Adjustment of the biaxial strain in the (10-10) plane for a chosen maximum zone-centre phonon frequency without LO shift of YCuTe2 (P3m1)

I searched for the biaxial strain in the (10-10) plane at which the calculated maximum zone-centre phonon frequency without LO shift of YCuTe2 (P3m1) equals 187 cm⁻¹ within 1 cm⁻¹. All runs used PBEsol in VASP. Only a fixed set of settings could be run, namely -1.2, 0, +1.2 and +2.4 %.

My first calculation was made at 0 % and gave 184 cm⁻¹. The value was too low. Since one run alone does not indicate the direction, a second run followed at +1.2 %, giving 181 cm⁻¹. The last two runs, joined by a straight line, point to about -1.2 %. I therefore calculated at -1.2 % and obtained 187 cm⁻¹. This is within the tolerance, so the search ended there after three runs.